# The electron affinity as a selection criterion for films with (11-20) faces

This experiment searches 13 films with (11-20) faces for an electron affinity of 3.671 eV, allowing 0.080 eV either way. Each candidate is calculated separately with PBEsol, using GPAW 26.7.0. Before these calculations, the crystal structures had been relaxed with PBE. The table below summarises the band gap for each candidate, taken from earlier calculations.

```
candidate          crystal structure                     film  band gap (eV)
Al5In2N7(11-20)                    –  11 Å, In at the surface            1.3
InAuSb2(11-20)                   R3m                    6.8 Å            0.2
GaInSb2(11-20)                   R3m                    9.1 Å            0.6
SnPbTeSe(11-20)                  R3m                    8.9 Å            0.9
GaAlSb2(11-20)                   R3m                    8.8 Å            0.7
HfSiC2(11-20)                 P6_3mc                    8.3 Å            1.0
Si3C(11-20)                      R3m                    3.4 Å            0.8
Pb3TeSeS(11-20)                 P3m1                    8.9 Å            1.1
NaS(11-20)                  P6_3/mmc                   11.3 Å            1.1
GeSn2Te2Se(11-20)               P3m1                    6.5 Å            0.6
GaInN2(11-20)                      –   7 Å, Ga at the surface            0.8
In2CO(11-20)                    P3m1                    3.7 Å            0.4
SiC(11-20)                  wurtzite          4.6 Å, H-capped            3.5
```

Earlier results for films with (11-20) faces show that those with a larger band gap mostly have a smaller electron affinity. This guides the choice of the next candidate. The first run is for HfSiC2(11-20) and gives 2.828 eV. Because the last result falls short of the target, InAuSb2(11-20) is taken next for its smaller band gap of 0.2 eV. Its result is 3.962 eV. From the last two points, a straight line suggests a band gap of about 0.4 eV. Among those left, In2CO(11-20) is closest at 0.4 eV. Its result is 4.783 eV. The rule of thumb fails for In2CO(11-20), whose result moved away from the target. The band gap is not all that counts, and further candidates are tried. Because the last result exceeds the target, SnPbTeSe(11-20) is taken next for its larger band gap of 0.9 eV. Its result is 3.720 eV. That is within the tolerance, so this is the crystal the search was meant to find.